## Screening crystals that contain indium for a target mean nearest-neighbour distance

The search covers 11 crystals that contain indium, with the goal of a mean nearest-neighbour distance of 2.080 Å within 0.040 Å. One candidate at a time is calculated with PBE, run in the unnamed plane-wave code. The table below gives the known mean atomic mass of every candidate.

```
candidate     structure  mean atomic mass (u)
AlIn             P4/mmm                    71
In2HgS4           P-42m                    80
InCuO2             P4mm                    53
In4SbAsP2            Cm                    90
MnIn2O4          spinel                    50
InAg2Sn           P-6m2                   112
GaIn2BiO6            R3                    60
InSn          CsCl type                   117
V2In4O7           P-3m1                    52
AlGa4In7As12         P1                    84
In3Ag5            P-3m1                   110
```

Previous work on crystals that contain indium indicates that a higher mean atomic mass usually accompanies a larger mean nearest-neighbour distance. This relation helps decide which candidate to try next.

Starting with In4SbAsP2, we obtain 2.630 Å.

To bring the value down toward the target, we move to a lower mean atomic mass with GaIn2BiO6, whose mean atomic mass is 60 u. Its result is 2.104 Å.

With a result of 2.104 Å, GaIn2BiO6 meets the target of 2.080 Å. The search took two runs.